Target: a volume per atom of 16.35 Å³ for Sc2Ta2Al3GaSi4 (C2), to within 0.03 Å³, by varying the biaxial strain in the (001) plane. Calculations were done with PBE in VASP. The settings open to us are limited to -3, -2, -1 and 0 %.

The first run, at 0 %, gives 16.59 Å³. Stretching a crystal usually gives it more volume, as is well established. With the value too high, the search moves to -2 % and obtains 16.14 Å³.

Drawing a straight line through the last two results suggests about -1.1 %. The nearest setting we can use is -1 %, giving 16.37 Å³. This is close enough to 16.35 Å³, and the search ends after three runs.